Using PBEsol in VASP, we calculate the ionisation energy of 11 films that contain silicon one at a time until one comes to 8.3 eV, within 0.1 eV.

The table below gives the band gap for each candidate, as obtained in earlier calculations.

```
candidate             crystal structure                    film  band gap (eV)
K2SiF6(110)                       Fm-3m                   5.7 Å            6.9
SiO2(100)                      I4_1/amd                   7.0 Å            4.3
HfSi2C3(110)                     Cmc2_1                  14.9 Å            0.3
SnSiO4(010)                        Cmmm                  16.1 Å            1.5
ZnSiN2(11-20)                      R-3m                   8.5 Å            1.3
Si3GeSn2C4(11-20)                   R3m                   3.4 Å            0.8
BeSiAs2(110)                      I-42d                   3.8 Å            1.2
Zn5Si5Te2C5S3(11-20)                  –  8 Å, Te at the surface            0.6
Si2GeC(010)                          Cm                   6.8 Å            0.3
SiGeO4(001)                     P-42_1m                   5.6 Å            2.9
Si2GeSnC2(010)                       Cm                   3.4 Å            1.3
```

For films that contain silicon, earlier results suggest that the ionisation energy is mostly higher where the band gap is larger. We let this guide the search. For the first candidate, SnSiO4(010), the calculation gives 7.2 eV. That is too low, so next comes a crystal with a larger band gap: SiGeO4(001), whose band gap is 2.9 eV. It gives 8.0 eV. Too low, so we move to a larger band gap and try SiO2(100) (4.3 eV). Its result is 7.2 eV. For SiO2(100) the result moved the wrong way, against the rule of thumb, which shows that the band gap does not settle everything. The search continues. To bring the result up, we choose K2SiF6(110), whose band gap is larger at 6.9 eV. The calculation gives 8.3 eV. This is the crystal we were looking for, and the search ends here.